### Setting the density of YScTa2O8 (P2) by adjustment of the strain along [010] under uniaxial stress

For YScTa2O8 (P2), the aim is a density of 7.11 g/cm³, within 0.01 g/cm³, and the quantity to be varied is the strain along [010] under uniaxial stress. The calculations were carried out at the PBEsol level in VASP. Calculations are, however, available only at -1, 0, +1 and +2 %, so the answer must be drawn from these settings alone.

The calculation at 0 % returns 7.15 g/cm³. Because stretching a crystal usually lowers its density, a value that is too high indicates which side of the range to explore. The next run, at +2 %, yields 7.07 g/cm³. A linear estimate from the last two points places the target near +1.0 %, so the next run is at +1 %, the closest setting available. It gives 7.11 g/cm³. This agrees with the target of 7.11 g/cm³ to within the tolerance, and the search ends after three runs.